# Finding a crystal with a target bulk modulus among crystals of four elements

Among 10 crystals of four elements, the goal is a bulk modulus of 81.1 GPa, within 1.0 GPa. Candidates are calculated individually with PBE+D3(BJ) using VASP 6.6.1.

Earlier calculations give the mean nearest-neighbour distance for every candidate, listed below.

```
candidate,structure,mean nearest-neighbour distance (Å)
GeSnSe2S2,P3m1,2.567
Ga4TeSe2S,P3m1,2.467
InBSbN,P-6m2,2.112
InSbI3Cl3,P3,2.720
Bi2TeSeS,R3m,2.896
BiSbBr2O2,Imma,2.535
HfTiAs2Br2,Pm,2.588
HfSnSe3S,P3m1,2.653
Ga3InTe2Se2,P3m1,2.580
AlBAsN,P-6m2,1.878
```

For crystals of four elements, earlier results show that those with a larger mean nearest-neighbour distance mostly have a lower bulk modulus. That helps decide which candidate to try next.

First up is InSbI3Cl3, and its bulk modulus is 11.4 GPa. The value is below the target. A crystal with a smaller mean nearest-neighbour distance is needed, so I took AlBAsN (mean nearest-neighbour distance of 1.878 Å), and it gives 80.6 GPa. This crystal matches the target within tolerance, which ends the search.